## Finding the biaxial strain in the (100) plane that gives InCo2Sb (C2/m) a target density of states near the Fermi level

The question addressed here is what biaxial strain in the (100) plane gives InCo2Sb (C2/m) a density of states near the Fermi level of 0.784 states/eV per atom, to within 0.010 states/eV per atom. Each step is a calculation with PBEsol, carried out in GPAW. The available settings are limited to -4.5, -3, -1.5 and 0 %.

The search begins at -4.5 %, which yields 1.098 states/eV per atom. The first run used a setting at one end of the available range, and its value was too high. Only settings on one side therefore remain, and the next is -3 %, which gives 0.870 states/eV per atom.

The change was in the right sense but insufficient, so -1.5 % is tried, with a result of 0.784 states/eV per atom. This is within the tolerance of the target, so the search ends here.